The task is to find the biaxial strain in the (10-10) plane that brings the volume per atom of TlFeO3 (R-3c) to 11.27 Å³, within 0.03 Å³. Calculations with PBE in VASP answer it. We restrict the search to -3, -2, -1 and 0 %, since the setup allows runs at these settings only.

The first result is 11.35 Å³, at 0 %. The result so far is too high. Since stretching a crystal usually gives it more volume, the search moves to -1 %, which gives 11.22 Å³. No setting meets the tolerance. The neighbouring settings -1 % and 0 % bracket 11.27 Å³, and -1 % comes closest with 11.22 Å³. Interpolating linearly between them puts the target at about -0.6 %.